Search among crystals of space group Cm for a given transverse speed of sound

Goal: a transverse speed of sound of 1.626 km/s, within 0.070 km/s, among 14 crystals of space group Cm. One candidate per run, calculated with SevenNet-l3i5 in SevenNet.

Earlier calculations give the mean nearest-neighbour distance of each candidate:

```
candidate      mean nearest-neighbour distance (Å)
InPtRuSb                                     2.706
La4Se3SO4                                    2.384
Sn4Se5S3                                     2.668
MgCd2Cu2HgO6                                 2.068
CrMoN2                                       2.061
ZrHf6TiN8                                    2.249
AlGa6As5P2                                   2.428
CuAgSi4P6                                    2.260
AlGa2InSb3As                                 2.620
La4B2N3O2                                    1.945
TaW3Si5                                      2.575
ZrHfN2                                       2.247
NaLiY2Te4                                    3.011
Al4In4Sb3AsP4                                2.503
```

In earlier results on crystals of space group Cm, mean nearest-neighbour distances and transverse speeds of sound mostly move in opposite directions, a larger mean nearest-neighbour distance going with a lower transverse speed of sound. The search relies on this. The search starts with CrMoN2, whose transverse speed of sound comes out as 4.166 km/s. Too high. A candidate with a larger mean nearest-neighbour distance is next, NaLiY2Te4 (3.011 Å), which gives 1.694 km/s. NaLiY2Te4 meets the target with 1.694 km/s.